The question is which of 11 crystals of space group P4_2/mnm has an elastic constant C11 of 83.7 GPa, within 10.0 GPa. The elastic constant C11 is calculated with PBEsol in VASP, one candidate at a time.

Here are the formation energies of the candidates, taken from calculations done before:

\begin{tabular}{lr}
\hline
candidate & formation energy (eV/atom) \\
\hline
TiO2 & -3.14 \\
CdO & -1.00 \\
MgAs2O6 & -1.63 \\
VO2 & -2.47 \\
ZnS & -0.76 \\
HfO2 & -3.63 \\
BeO & -2.83 \\
SiO2 & -2.82 \\
ZrO2 & -3.49 \\
ZnO & -1.46 \\
Ta2ZnO6 & -2.61 \\
\hline
\end{tabular}

Among crystals of space group P4_2/mnm, a higher formation energy has mostly gone together with a lower elastic constant C11 in earlier results, and we can use that to pick candidates.

1. I started with Ta2ZnO6, which gives 252.1 GPa.
2. That is too high, so the next candidate should have a higher formation energy: CdO, with -1.00 eV/atom. It gives 92.5 GPa.

CdO gives 92.5 GPa, which meets the target of 83.7 GPa, in two runs.